The task is to find, among 10 crystals that contain lithium, one whose elastic constant C11 is 32.2 GPa within 7.0 GPa. The elastic constant C11 comes from SevenNet-0 calculations in SevenNet 0.13.0, run for one candidate at a time. Here is the formation energy of each candidate, taken from earlier calculations:

```json
[
  {"candidate": "LiGaSe2", "structure": "R3m", "formation energy (eV/atom)": -0.8323},
  {"candidate": "K2Li2Ta3NbO12", "structure": "R3", "formation energy (eV/atom)": -2.6156},
  {"candidate": "Li6Tl5Cd", "structure": "P3m1", "formation energy (eV/atom)": -0.2059},
  {"candidate": "LiAgS", "structure": "I4/mmm", "formation energy (eV/atom)": -0.6869},
  {"candidate": "LiY3Zn2Pd2", "structure": "R-3m", "formation energy (eV/atom)": -0.4227},
  {"candidate": "LiScF4", "structure": "R-3m", "formation energy (eV/atom)": -3.4792},
  {"candidate": "LiGaS2", "structure": "I-42d", "formation energy (eV/atom)": -1.0275},
  {"candidate": "LiTaO3", "structure": "R-3c", "formation energy (eV/atom)": -2.7332},
  {"candidate": "Li3AgO3", "structure": "P4_2/mnm", "formation energy (eV/atom)": -1.3084},
  {"candidate": "LiHf2InO6", "structure": "R3", "formation energy (eV/atom)": -2.8216}
]
```

For crystals that contain lithium, earlier results link a higher formation energy to a lower elastic constant C11 in most cases. This is used to pick the next candidate. The search begins with K2Li2Ta3NbO12, which gives 101.0 GPa. Too high. The next candidate is LiGaS2, whose formation energy is higher at -1.0275 eV/atom, and it gives 54.0 GPa. A linear estimate from the last two points places the target near a formation energy of -0.2909 eV/atom. The nearest candidate left is Li6Tl5Cd (-0.2059 eV/atom), which gives 35.8 GPa. That is within the tolerance, so this crystal is the one being looked for.